At which pressure does the volume per atom of Ga2In3As3P2 (R3m) equal 23.8 Å³, within 0.1 Å³? PBEsol calculations in VASP are used to answer this. Runs are available at 0, 1, 2 and 3 GPa and at no intermediate or further settings.

The first run, at 1 GPa, gives 24.5 Å³.

It is known that pressure lowers the volume per atom. With the current value too high, this points to 2 GPa as the next setting. The run gave 24.1 Å³.

A linear estimate based on the last two runs gives 2.8 GPa. This is rounded to the nearest available setting, 3 GPa, which gives 23.8 Å³.

Since this is close enough to 23.8 Å³, the search is complete.